To find the pressure at which CaZn2Sb2 (P-3m1) has a volume per atom of 24.004 Å³ (within 0.050 Å³), I did a series of PET-OMAD-S runs with UPET 0.3.1. Bear in mind that the only settings available for runs are 0, 0.5, 1, 1.5 and 2 GPa.

A first calculation at 0 GPa came out at 24.681 Å³. Because pressure lowers the volume per atom, a value that is too high tells you which side of the range to search. I therefore went to 0.5 GPa and got 24.438 Å³.

Going by a straight line through the two most recent runs, the target should lie near 1.39 GPa. I used the nearest available setting, 1.5 GPa, which gave 23.990 Å³. That falls within the tolerance, so no further runs were needed.